The minimum optical phonon frequency of WMoN2 (P-6m2) should come to 85 cm⁻¹ (tolerance 1 cm⁻¹). The biaxial strain in the (0001) plane is varied, and each setting is calculated with PET-MAD-S 1.6 in UPET 0.3.1. Calculations are limited to -2, -1, 0, +1 and +2 %.

Run 1, at -1 %, yields 98 cm⁻¹. The value is above the target. To learn the direction, +1 % is tried next and gives 88 cm⁻¹.

The last two runs, joined by a straight line, put the target near +1.6 %. Next is +2 %, the nearest available, with 85 cm⁻¹. Close enough to 85 cm⁻¹. Stopped after three runs.